For HfPtSe4 (P2/m) I wanted the pressure at which the change in volume per atom reaches -6.00 %, within 0.70 %. I searched for it with PBE+D3(BJ) calculations in VASP 6.6.1. Runs can be done at 2, 4, 6 and 8 GPa and at no other setting.

The first run, at 2 GPa, gave -4.76 %.

Starting from the extreme setting gave a result above the target, so there was only one direction left to go. I moved to 6 GPa, and the result was -10.61 %.

Since the target falls between the runs at 2 GPa and 6 GPa, I chose 4 GPa, between the two. It gave -8.05 %.

No setting met the tolerance. The target of -6.00 % lies between the results for 2 GPa and 4 GPa, which are neighbouring settings, but neither result is close enough. The closer of the two is 2 GPa, at -4.76 %. A straight line between the two results reaches the target at about 2.8 GPa.